This section searches for the pressure that brings the lattice parameter c of SrCaO2 (R-3m) to 17.15 Å, within 0.02 Å. All runs use r2SCAN in the unnamed plane-wave code. The calculations are possible at 0, 2, 4 and 6 GPa and at no other setting.

We begin with a run at 0 GPa, which gives 17.29 Å. So far the result is too high. We know that pressure usually shortens the lattice parameters. This points to 4 GPa, which yields 17.09 Å. We fit a straight line to the last two runs and find the target at roughly 2.8 GPa. Running at 2 GPa, the nearest available setting, gives 17.19 Å. Settings 2 GPa and 4 GPa sit next to each other, and their results enclose 17.15 Å. Neither one is close enough, so the search ends without a match. The nearest result comes from 2 GPa (17.19 Å). Interpolating linearly between them gives about 2.8 GPa.